The maximum zone-centre phonon frequency without LO shift of SiGe3 (P-4m2) should come to 405.06 cm⁻¹, within 2.00 cm⁻¹. I search over the pressure, with PBEsol in GPAW. My choice is limited to 0, 2, 4, 6 and 8 GPa.

Starting point 0 GPa. Result: 395.15 cm⁻¹. Since the first run sat at an extreme setting and gave too low a value, only one direction is left to search. The next run used 4 GPa. It gave 414.92 cm⁻¹.

Drawing a straight line through the last two results, I expect the target at about 2.0 GPa. At 2 GPa, the nearest setting, the result is 405.45 cm⁻¹. That meets the target of 405.06 cm⁻¹, and I end the search.